Using PBEsol in VASP 6.6.1, we determine the biaxial strain in the (001) plane at which ZrTaC2 (P4/mmm) attains a volume per atom of 11.43 Å³, to within 0.03 Å³. We compute this quantity only at -1.6, -0.8, 0, +0.8 and +1.6 %.

A first calculation at 0 % gives 11.74 Å³. The value so far is too high. Since stretching a crystal usually gives it more volume, the next run uses -0.8 %, which gives 11.59 Å³. A linear estimate from the last two runs puts the target near -1.65 %, so we run at -1.6 %, the closest available setting, and obtain 11.44 Å³. This run satisfies the tolerance and completes the search.